## Biaxial strain in the (100) plane as a handle on the band gap of Zn2BrN (Pnma)

For Zn2BrN (Pnma), the task is to tune the biaxial strain in the (100) plane until the band gap is 1.85 eV to within 0.02 eV. The calculations were done with PBE in CP2K. Keep in mind that runs are only possible at -2.4, -1.2, 0, +1.2 and +2.4 %, so the answer has to be one of those settings.

At 0 %, the first calculation comes out at 1.97 eV. The value is above the target, but a single run doesn't show the direction. A second run at -1.2 % gives 2.06 eV.

The linear estimate from the last two runs is about +1.6 %. I used the nearest available setting, +1.2 %, and got 1.86 eV. That's within the tolerance, so the search is done.